The aim is the biaxial strain in the (0001) plane at which Hf5C2N3 (R-3m) has a volume per atom of 11.33 Å³ (tolerance 0.04 Å³). Runs were done with PBE in VASP. Only -4.5, -3, -1.5 and 0 % can be run, and nothing in between.

A first run at 0 % yields 12.04 Å³. Current result: too high. Stretching a crystal usually gives it more volume, so the correction points one way, and -3 % is the next run. It gives 11.55 Å³. The last two runs, joined by a straight line, reach the target at roughly -4.3 %. At -4.5 %, the nearest possible setting, the result is 11.32 Å³. That is close enough to 11.33 Å³ to be within the tolerance, so no further runs are needed.